Among 10 films with (100) faces, one with an ionisation energy of 4.948 eV within 0.080 eV is sought. PBE calculations in VASP, one candidate at a time. The mean nearest-neighbour distance of the candidates, from earlier calculations:

```
candidate         crystal structure                   film  mean nearest-neighbour distance (Å)
In5As4P(100)                  I-4m2                  6.5 Å                                2.641
MgTiO3(100)                    C2/m                 19.0 Å                                1.871
Al3AsP2(100)                 Pmn2_1                  9.9 Å                                2.374
Pb5Se2S3(100)                  Imm2                  8.6 Å                                2.784
Al4GaP5(100)                  I-4m2                  3.9 Å                                2.301
GaIn2As2P(100)                 Imm2                  6.3 Å                                2.491
Ga4AsP2N(100)                     –  8 Å, N at the surface                                2.149
Al2Ga3As3P2(100)               Imm2                  4.0 Å                                2.353
Ga2In3As5(100)                I-4m2                  4.3 Å                                2.534
LaTaSi2O8(100)                I-4m2                 10.4 Å                                1.740
```

The search is guided by earlier results for films with (100) faces: where the mean nearest-neighbour distance is larger, the ionisation energy is mostly lower. First candidate: Al2Ga3As3P2(100), 5.528 eV. The value is above the target, so the next candidate has a larger mean nearest-neighbour distance. This is Ga2In3As5(100) (2.534 Å), which gives 5.040 eV. A straight line through the last two results puts the target at a mean nearest-neighbour distance of about 2.568 Å. Nearest among those left is In5As4P(100) (2.641 Å), giving 4.940 eV. Close enough to 4.948 eV, so this is the crystal sought.